Task: find which of 10 crystals of space group Cm has a shear modulus of 22.12 GPa within 0.60 GPa, calculating the shear modulus with GFN1-xTB in tblite 0.8.0 for one candidate at a time.

Mean nearest-neighbour distance for each candidate, from earlier calculations:

```
candidate    mean nearest-neighbour distance (Å)
Al2GaAs3                                   2.428
In7AsP6                                    2.586
ZrNbMo4S12                                 2.453
Al5GaP5N                                   2.279
AlGaInP3                                   2.411
Ge3Sn                                      2.503
AlB3PN3                                    1.584
Al3GaInBP6                                 2.294
AlGaInAs3                                  2.428
AlGa3InAsP4                                2.418
```

Earlier results for crystals of space group Cm show that those with a larger mean nearest-neighbour distance mostly have a lower shear modulus. This guides the choice.

For Al3GaInBP6, tried first, the shear modulus comes out at 33.19 GPa. Too high, hence ZrNbMo4S12, with mean nearest-neighbour distance 2.453 Å, which is larger. It gives 21.80 GPa. This crystal is therefore the answer, found after two runs.